## Screening crystals of space group P-3m1 for a specified maximum zone-centre phonon frequency without LO shift

Which of 14 crystals of space group P-3m1 has a maximum zone-centre phonon frequency without LO shift of 205.66 cm⁻¹, within 20.00 cm⁻¹? To find out, the maximum zone-centre phonon frequency without LO shift was calculated for one candidate after another with PBEsol in the unnamed plane-wave code.

The following table shows the mean nearest-neighbour distance of each candidate, which was obtained in earlier calculations.

```
candidate   mean nearest-neighbour distance (Å)
AuRhSn2                                   2.698
TlIr2Si2                                  2.406
Ta2VC3                                    2.157
Nb4Ru2CN                                  2.300
TiNb2Ru3                                  2.666
Rb4TaGaF12                                2.098
Rb4NbGaF12                                2.096
ZrCrN2                                    2.142
Rb4VGaF12                                 2.048
Ba2SrTi3O9                                2.133
CuAuPd2Sn2                                2.698
ScInW2O8                                  1.892
Zr2NbCN2                                  2.254
Ca2ZnO3                                   2.274
```

For crystals of space group P-3m1, earlier results suggest that a larger mean nearest-neighbour distance usually goes with a lower maximum zone-centre phonon frequency without LO shift. This trend helped to decide which candidate to try next. The first candidate is Ta2VC3, and its maximum zone-centre phonon frequency without LO shift comes out as 678.99 cm⁻¹. The value is above the target, so the next candidate has a larger mean nearest-neighbour distance. This is AuRhSn2 (2.698 Å), which gives 210.54 cm⁻¹. Since this is within the tolerance, the search ended here with the crystal that was being looked for, having needed two runs.